Using MACE with MACE-MPA-0, we screen 14 crystals of three elements one by one for a density of 4.26 g/cm³ within 0.30 g/cm³. The table gives the known mean atomic mass of every candidate.

| candidate | mean atomic mass (u) |
|---|---|
| Ni2AuSn (Pm-3m) | 108 |
| FePtB (Fmmm) | 87 |
| Ba4Sb2O (I4/mmm) | 116 |
| Zn2NiCu (P4/mmm) | 63 |
| Sr3P2O8 (R-3m) | 35 |
| Sr2MoO4 (I4/mmm) | 48 |
| MnRu2Si (Heusler) | 71 |
| ZrSn3O8 (P2) | 48 |
| Ti3NbN4 (Cmmm) | 37 |
| Zn5FeO6 (Cm) | 40 |
| NaMg14Nb (P-6m2) | 29 |
| LuInO3 (P3m1) | 68 |
| ZnPb2S3 (P3m1) | 96 |
| K2Zn6O7 (P4_2/mnm) | 39 |

The choice is guided by earlier results for crystals of three elements: those with a higher mean atomic mass mostly have a higher density.

The calculation begins with Ni2AuSn and yields 12.10 g/cm³.

The value is too high. Sr3P2O8, with a lower mean atomic mass (35 u), gives 4.36 g/cm³.

Sr3P2O8 satisfies the target of 4.26 g/cm³, giving 4.36 g/cm³.